Our task is to find, among 11 crystals of three elements, a crystal whose shear modulus is 29 GPa, within 1 GPa. We use PET-OMat-S+D3(BJ) in UPET and calculate one candidate after another. Earlier calculations give us the mean nearest-neighbour distance of every candidate, listed here:

| candidate | structure | mean nearest-neighbour distance (Å) |
|---|---|---|
| TaBiCl8 | P2 | 2.398 |
| GaIn3Te4 | P3m1 | 2.763 |
| CsMgSb | P4/nmm | 3.214 |
| K2SnBr6 | Fm-3m | 2.875 |
| Al5As2P3 | I-4m2 | 2.392 |
| Zn2TeSe | Pm | 2.500 |
| BeWO4 | F-43m | 1.649 |
| Be2AsI | P3m1 | 2.249 |
| HgZnTe2 | R3m | 2.708 |
| MgPb3I8 | P2/m | 3.103 |
| Zr2SeS3 | P3m1 | 2.579 |

To choose well, we use what earlier results show for crystals of three elements, namely that a larger mean nearest-neighbour distance mostly comes with a lower shear modulus.

First we calculate HgZnTe2 and get a shear modulus of 16 GPa. That is too low, so next we try a crystal with a smaller mean nearest-neighbour distance: Be2AsI, whose mean nearest-neighbour distance is 2.249 Å. It gives 19 GPa. Since the result is too low, the next candidate should have a smaller mean nearest-neighbour distance. We take BeWO4 (1.649 Å) and get 29 GPa. That is the crystal we wanted. The search ends here.